## Worked example: which of the crystals that contain titanium has the wanted formation energy

There are 10 candidates, all of them crystals that contain titanium. We want one with a formation energy of -0.447 eV/atom, accurate to 0.100 eV/atom. The calculations use r2SCAN+rVV10, run in VASP 6.6.1. For each candidate, the mean nearest-neighbour distance is known from earlier work. We list them here.

<table>
<tr><th>candidate</th><th>mean nearest-neighbour distance (Å)</th></tr>
<tr><td>Zr3TiO8 (I-42m)</td><td>1.984</td></tr>
<tr><td>Ti2WSe6 (C2/m)</td><td>2.538</td></tr>
<tr><td>ZrHfTi2O8 (P422)</td><td>1.920</td></tr>
<tr><td>Ba2TiSnO6 (P4/mmm)</td><td>2.170</td></tr>
<tr><td>TiBiO3 (cubic perovskite)</td><td>2.127</td></tr>
<tr><td>HfTiSiGe (Pmmm)</td><td>2.623</td></tr>
<tr><td>TiNbCN (P3m1)</td><td>2.163</td></tr>
<tr><td>TiSnTe4 (P3m1)</td><td>2.862</td></tr>
<tr><td>Ti3AlC2 (P6_3/mmc)</td><td>2.229</td></tr>
<tr><td>TiPd3 (Cu3Au type)</td><td>2.747</td></tr>
</table>

Earlier results give us a guide for crystals that contain titanium. The mean nearest-neighbour distance and the formation energy mostly rise together in them. So a larger mean nearest-neighbour distance points to a higher formation energy.

Step 1: calculate Ba2TiSnO6. The result is -3.062 eV/atom.

This is too low. So we choose a crystal with a larger mean nearest-neighbour distance: TiSnTe4, with 2.862 Å. It gives -0.452 eV/atom.

That is close enough to -0.447 eV/atom. This crystal is our answer.